Matching a wanted volume per atom within crystals that contain thallium

We search 11 crystals that contain thallium for a volume per atom of 16.8 Å³, within 0.5 Å³, calculating one candidate after another with PBE+U in VASP 6.6.1.

For all candidates the mean atomic mass is known in advance:

```
candidate	mean atomic mass (u)
NaCrTlO3 (Pna2_1)	54.56
CrTlO3 (Pnma)	60.87
HfTlNiF7 (Cmcm)	57.45
MnTl6Ge2F18 (P-3m1)	65.50
VInTlO4 (P-3m1)	62.02
Sr4V2TlO9 (Fmm2)	50.05
Gd2Tl15Ge2 (R-3m)	185.55
Na2MnTl3F9 (Pmc2_1)	59.00
Gd3Tl10Fe (Pmmm)	183.67
TiV2TlF10 (Fdd2)	38.87
CrTlAg2F6 (P4/mnc)	58.61
```

Among crystals that contain thallium, a higher mean atomic mass has mostly gone with a larger volume per atom in earlier results. That guides which candidate we try.

1. For MnTl6Ge2F18, the first candidate, the volume per atom is 19.9 Å³.
2. Since that is too high, we choose TiV2TlF10, with a lower mean atomic mass of 38.87 u, and obtain 15.6 Å³.
3. The linear estimate from the last two results is a mean atomic mass of about 46.30 u. Of those left, Sr4V2TlO9 is nearest at 50.05 u: 14.5 Å³.
4. That run for Sr4V2TlO9 moved away from the target. Mean atomic mass does not settle it by itself, and we carry on. Since that is too low, we choose VInTlO4, with a higher mean atomic mass of 62.02 u, and obtain 17.1 Å³.

So this crystal is the one we were looking for.